From a pool of 13 crystals of space group Cmmm, one candidate at a time is calculated with PBE in SIESTA, with the goal of finding a Fermi velocity of 2.380 ×10⁵ m/s to within 0.200 ×10⁵ m/s.

The volume per atom of each candidate, known from earlier calculations, is listed below.

```
candidate	volume per atom (Å³)
NbAg	17.8
Fe2CoCu	11.7
Fe2CoPt	12.9
Ni3Pt	12.3
TaMo3	16.4
AgIr3	15.1
Co2NiPd	12.2
Co2NiCu	11.2
ZrSi	18.3
ReW	15.7
NbRu	16.0
Fe2CoPd	12.7
Fe2CoNi	11.4
```

Among crystals of space group Cmmm, previous calculations show that a larger volume per atom generally accompanies a higher Fermi velocity. The selection is informed by this correlation.

The initial calculation, for Fe2CoPt, returns a Fermi velocity of 2.967 ×10⁵ m/s.

The result is above the target, so Fe2CoCu, with a smaller volume per atom of 11.7 Å³, is calculated next and gives 3.207 ×10⁵ m/s.

With Fe2CoCu, the result diverges from the target despite the rule of thumb, suggesting that factors other than the volume per atom also play a role. The search goes on. Since the result lies above the target, the next candidate should have a smaller volume per atom. The choice is Co2NiCu (11.2 Å³), giving 2.547 ×10⁵ m/s.

The result agrees with 2.380 ×10⁵ m/s within the tolerance, so this crystal is the one sought.